Which of 10 films with (100) faces has a minimum direct gap of 1.183 eV, within 0.080 eV? The minimum direct gap is calculated with PBEsol in GPAW 26.7.0, one candidate at a time.

The mean nearest-neighbour distance of each candidate is known from earlier calculations:

```
candidate      crystal structure    film  mean nearest-neighbour distance (Å)
AlGa4As5(100)               Imm2   4.0 Å                                 2.41
GaIn2As3(100)               Imm2   8.4 Å                                 2.51
CuAgS(100)                  Cmcm   5.8 Å                                 2.26
Nb2O5(100)                  C2/m  19.3 Å                                 1.84
AlGa2As3(100)               Imm2  10.1 Å                                 2.45
SiGeO4(100)              P-42_1m   6.5 Å                                 1.77
SrTiO3(100)               I4/mcm   8.2 Å                                 2.00
Si3GeC2(100)                Imm2   6.2 Å                                 1.93
HfSiO4(100)              P-42_1m   6.7 Å                                 1.71
Ga2InAs3(100)               Imm2   8.2 Å                                 2.48
```

Previous results for films with (100) faces suggest a link: a larger mean nearest-neighbour distance mostly comes with a smaller minimum direct gap. The choice of candidates follows this. The search starts with HfSiO4(100), which gives 3.457 eV. Since the value is too high, Ga2InAs3(100) is chosen next for its larger mean nearest-neighbour distance, 2.48 Å. It gives 1.097 eV. A straight line through the last two results reaches the target at a mean nearest-neighbour distance near 2.45 Å. Next is AlGa2As3(100), closest at 2.45 Å, which gives 1.217 eV. That matches the target of 1.183 eV, so this is the crystal sought. The search stops here.